### The pressure at which Nb (bcc) reaches a target Fermi velocity

This entry records a search for the pressure that brings the Fermi velocity of Nb (bcc) to 5.97 ×10⁵ m/s, with a tolerance of 0.02 ×10⁵ m/s. Each run uses PBEsol in GPAW. Results can only be obtained for 0, 5, 10 and 15 GPa.

The first run, at 0 GPa, gives 5.71 ×10⁵ m/s. With the first result too low at an end of the range, only one side of the settings was left to try. Setting 5 GPa came next and yielded 5.84 ×10⁵ m/s. A straight line through the last two runs reaches the target at about 10.0 GPa. The nearest available setting is 10 GPa, which gives 5.96 ×10⁵ m/s. This meets the target within the tolerance, so the search is complete after three runs.